This search covers 10 crystals of two elements and looks for a volume per atom of 24.744 Å³ within 0.500 Å³, using PBEsol+D3(BJ) as implemented in VASP for one candidate after another. For every candidate we already know the mean atomic mass. It is listed below.

| candidate | structure | mean atomic mass (u) |
|---|---|---|
| GeO2 | fluorite | 34.88 |
| SiO2 | I-4 | 20.03 |
| Ge7Pb | Pmm2 | 89.45 |
| InP | zinc blende | 72.90 |
| BaF2 | fluorite | 58.44 |
| CdTe | zinc blende | 120.00 |
| AlP | zinc blende | 28.98 |
| MgS | rock salt | 28.18 |
| CaO | rock salt | 28.04 |
| GaSe | P6_3/mmc | 74.35 |

A useful guide for crystals of two elements: in earlier results, a higher mean atomic mass mostly came with a larger volume per atom. We choose candidates with this in mind. We begin with AlP and obtain 19.993 Å³. Below target, so we go to BaF2, whose mean atomic mass is higher at 58.44 u. Result: 18.819 Å³. This goes against our rule of thumb: BaF2 took us away from the target. So the mean atomic mass is only a rough guide, and the search goes on. Since we fell short, we look for a higher mean atomic mass. Ge7Pb, at 89.45 u, gives 24.450 Å³. The result lies within the tolerance, so this crystal is the one we wanted.